Among 10 crystals of space group P4/mmm, a crystal with a formation energy of -2.47 eV/atom, within 0.10 eV/atom, is sought. The candidates are calculated individually with PBE in Quantum ESPRESSO. The table below lists the mean nearest-neighbour distance of each candidate, taken from previous calculations.

\begin{tabular}{lr}
\hline
candidate & mean nearest-neighbour distance (Å) \\
\hline
BaTi2PbO6 & 2.156 \\
Ba3ZnP2Se & 2.795 \\
ZrVC2 & 2.208 \\
La3Al2RuO9 & 2.076 \\
Ni3PdSi8 & 2.377 \\
LaTiSO2 & 2.246 \\
GaCuO2 & 2.065 \\
ScZrRu6C2 & 2.206 \\
CdSnTeSe & 3.019 \\
LaScAl2O6 & 2.003 \\
\hline
\end{tabular}

For crystals of space group P4/mmm, previous results indicate that the formation energy is mostly higher where the mean nearest-neighbour distance is larger. The choice of candidates is guided accordingly.

LaScAl2O6 is calculated first. Its formation energy is -3.04 eV/atom. The value lies below the target. Moving to a larger mean nearest-neighbour distance, the next choice is BaTi2PbO6 (mean nearest-neighbour distance: 2.156 Å), with the result -2.68 eV/atom. On a linear estimate from the last two results, a mean nearest-neighbour distance of roughly 2.245 Å is required. The nearest remaining candidate is LaTiSO2, at 2.246 Å, which yields -2.52 eV/atom. This is the crystal that was sought, and the search ends here.